Among 12 sheets that contain hafnium, we seek one with a band gap of 1.8 eV ± 0.1 eV, computing candidates in turn with r2SCAN+D3(BJ) using VASP 6.6.1.

Previously calculated mean nearest-neighbour distances of the candidates are given below.

```
candidate	form	mean nearest-neighbour distance (Å)
Hf2TiSe3S3	2 layers	2.5239
ZrHfTiS6	2 layers	2.4657
Hf3Te2Se3S	2 layers	2.6649
Hf2TeSe2S	2 layers	2.6318
HfTe2	single layer	2.8828
HfSn2S6	2 layers	2.5514
HfTe5	2 layers	2.8825
Hf4Se3S5	single layer	2.5635
HfSn2Se5S	single layer	2.6515
HfTeSe	parallel, Se over Se	2.7361
HfPt2S6	single layer	2.4159
Hf2TiSe6	single layer	2.6077
```

Earlier results show that sheets that contain hafnium with a larger mean nearest-neighbour distance mostly have a smaller band gap. The selection follows this trend. For HfTeSe, the first candidate, the band gap is 0.2 eV. Since the value lies below the target, we turn to HfPt2S6, whose mean nearest-neighbour distance is smaller at 2.4159 Å. It gives 1.8 eV. The search stops here: this is the crystal sought.